A search of thallium-doped crystals for a given substitution energy

The question in this section is which of 10 thallium-doped crystals has a substitution energy of 3.426 eV, to within 0.100 eV. The substitution energy was calculated one candidate at a time with PBEsol in the unnamed plane-wave code. Values of the change in volume per atom from earlier calculations are available for all the candidates and are listed in the table.

| candidate | crystal structure | defect | change in volume (%) |
|---|---|---|---|
| WSi2 | P6_222 | Tl-doped, cell of 27 atoms | 3.12 |
| In3AgP2Se2 | P-4m2 | Tl-doped, cell of 32 atoms | 0.43 |
| MgZnCd2TeS3 | Pm | Tl-doped, cell of 32 atoms | 1.59 |
| GaCuSe2 | I-42d | Tl-doped, cell of 32 atoms | 2.10 |
| CdP2 | Pna2_1 | Tl-doped, cell of 24 atoms | 1.99 |
| In2SnBi2 | C2/m | Tl-doped, cell of 30 atoms | 0.34 |
| MnHg2S3 | I-4m2 | Tl-doped, cell of 24 atoms | 1.51 |
| Y2CdS4 | spinel | Tl-doped, cell of 28 atoms | 1.48 |
| Mg2Pt | I4/mcm | Tl-doped, cell of 24 atoms | 0.73 |
| MgInAg2F7 | Imma | Tl-doped, cell of 44 atoms | 0.79 |

The choice of candidates was guided by earlier results for thallium-doped crystals, in which a larger change in volume per atom is mostly accompanied by a higher substitution energy.

The search started with Tl-doped Y2CdS4, giving a substitution energy of 1.070 eV. As this is too low, a crystal with a larger change in volume per atom was needed, and Tl-doped GaCuSe2, at 2.10 %, gives 1.194 eV. The value is below the target, so the next candidate has a larger change in volume per atom. This is Tl-doped WSi2 (3.12 %), which gives 3.481 eV. Since this is within the tolerance, the search ended here with the crystal that was being looked for, having needed three runs.